# Step by step: choosing the strain along [0001] under uniaxial stress for a wanted volume per atom in La4MgS6O (P6_3mc)

In this example, the question is at which strain along [0001] under uniaxial stress the volume per atom of La4MgS6O (P6_3mc) reaches 22.564 Å³, within 0.020 Å³. To answer it, we run calculations with r2SCAN in the unnamed code. In this tutorial, the only settings we can run are 0, +1, +2 and +3 %.

Starting at 0 %, the result is 22.450 Å³. So far the value is too low. Since stretching a crystal usually gives it more volume, the next setting should lie on the side this points to, so we try +2 %. It gives 22.669 Å³. Using a straight line through the two latest results, the estimate is about +1.0 %. The closest setting we can use is +1 %, and it yields 22.556 Å³. That is within the tolerance of the target, so the search is finished.